Adjusting biaxial strain in its plane to reach a chosen mean nearest-neighbour distance in HfTaTe4 (single layer)

For HfTaTe4 (single layer), the mean nearest-neighbour distance depends on the biaxial strain in its plane. Runs with PET-OMat-S in UPET find the biaxial strain in its plane that gives 2.835 Å, within 0.001 Å. Only the settings 0, +1, +2 and +3 % can be computed.

The first run, at +2 %, gives 2.847 Å.

Result so far: too high. From physics, stretching a crystal usually moves its atoms apart. The search therefore continues with 0 %, which gives 2.835 Å. The target 2.835 Å is met within the tolerance. The search ends here.